# Which of the crystals of four elements has the wanted transverse speed of sound?

Here the question was which of 15 crystals of four elements reaches a transverse speed of sound of 3.297 km/s, to within 0.090 km/s. The candidates were done one after another with SevenNet-0 in SevenNet 0.13.0. The table below lists the mean nearest-neighbour distance for each candidate, as known from earlier calculations.

```
candidate,mean nearest-neighbour distance (Å)
PtSnSeS3 (Ima2),2.459
TaCo3Ru3Mo (P-4m2),2.642
Ca2MgSbN (P4/mmm),2.505
ZnAg2PbS4 (I-42m),2.442
Ca2SnPbO6 (P4/mmm),2.218
ZrHfGe2O8 (Pm),1.856
MgCdNF (P3m1),2.069
Ba3TiTa2O9 (P-3m1),2.207
Li2NbAsO6 (R3),1.932
La2FeMoSi2 (P-4m2),2.656
HfTiTaCo9 (P4mm),2.540
GdY3Al4O12 (Pm),1.994
La3YTe4O4 (C2),2.564
InCuAgIr (Pmmm),2.765
HfTi2NbO8 (Cmm2),1.999
```

Among crystals of four elements, a larger mean nearest-neighbour distance has mostly gone with a lower transverse speed of sound in earlier results. I used that to guide the choice. The first candidate is HfTiTaCo9, and its transverse speed of sound comes out at 2.204 km/s. The value is too low. Going to a smaller mean nearest-neighbour distance leads to Ba3TiTa2O9 at 2.207 Å, which gives 3.215 km/s. That is close enough to 3.297 km/s, so the search stops with this crystal.